For WSi2 (I4/mmm), we search for the pressure that gives a density of 10.034 g/cm³ within 0.010 g/cm³. The calculations use PBEsol in the unnamed code. Only the settings 0, 2, 4 and 6 GPa are open to calculation.

Our first run uses 0 GPa and returns 9.944 g/cm³. So far the result is too low, and pressure raises the density. The search therefore continues with 2 GPa and obtains 10.028 g/cm³. This is close enough to the target of 10.034 g/cm³, which ends the search after two runs.